**Minimum optical phonon frequency of crystals of space group Pnnm: search for a set value**

Target: a minimum optical phonon frequency of 121.54 cm⁻¹ within 4.00 cm⁻¹. Candidates: 10 crystals of space group Pnnm. Calculations: PBEsol, the unnamed code, one at a time. The table lists the bulk modulus of each candidate as obtained in earlier calculations.

```
candidate  bulk modulus (GPa)
MgNb2S4                    92
TiMoN2                    336
MgCl2                      37
HfMoN2                    311
CaBr2                      21
CaF2                       68
VMoN2                     367
CaI2                       19
LiCr3O8                    50
CaCl2                      21
```

Trend for crystals of space group Pnnm from earlier results: higher bulk modulus, mostly higher minimum optical phonon frequency. The candidates are chosen accordingly.

For MgNb2S4, the first candidate, the minimum optical phonon frequency is 58.07 cm⁻¹.

Too low. Next candidate, higher in bulk modulus: HfMoN2 (311 GPa), with 125.06 cm⁻¹.

This meets the target of 121.54 cm⁻¹, so the search ends with this crystal.